For WMo3S8 (Pmm2), we search for the biaxial strain in the (010) plane that gives a band gap of 0.727 eV within 0.020 eV, using vdW-DF-C09 in SIESTA. The crystal structures come from an earlier relaxation with r2SCAN+D3(BJ). Runs exist only at the following settings: -1, 0, +1 and +2 %.

Starting at 0 %, the calculation gives 0.852 eV.

Since the value is too high and one run gives no direction, the next run goes to +1 %. It returns 0.721 eV.

The result is close enough to the target, and no further run is needed.